### Screening crystals of space group P4/nbm for a target band gap

We search 9 crystals of space group P4/nbm for a band gap of 2.78 eV, within 0.10 eV, running PBEsol in VASP on a single candidate at each step. From earlier calculations, the formation energy of every candidate is already known:

```json
[
  {"candidate": "LaScAl2O6", "formation energy (eV/atom)": -3.30},
  {"candidate": "Na2CaV4O12", "formation energy (eV/atom)": -2.52},
  {"candidate": "HfTiO4", "formation energy (eV/atom)": -3.39},
  {"candidate": "Ga4In", "formation energy (eV/atom)": 0.06},
  {"candidate": "PtSn4", "formation energy (eV/atom)": -0.32},
  {"candidate": "LaLuAl2O6", "formation energy (eV/atom)": -3.42},
  {"candidate": "HfSiO4", "formation energy (eV/atom)": -3.21},
  {"candidate": "MnNiCl4", "formation energy (eV/atom)": -0.61},
  {"candidate": "ZrGeO4", "formation energy (eV/atom)": -2.66}
]
```

The choice follows a trend in earlier results for crystals of space group P4/nbm: where the formation energy is higher, the band gap is mostly smaller.

First, we calculate MnNiCl4 and obtain 0.00 eV. To bring the result up toward the target, we choose a lower formation energy: HfSiO4 with −3.21 eV/atom, giving 4.00 eV. From a straight line through the two latest points, the target lies at a formation energy of about −2.42 eV/atom. Among the rest, Na2CaV4O12 with −2.52 eV/atom is closest. It returns 2.82 eV. With this result, the crystal matches the target, and the search finishes.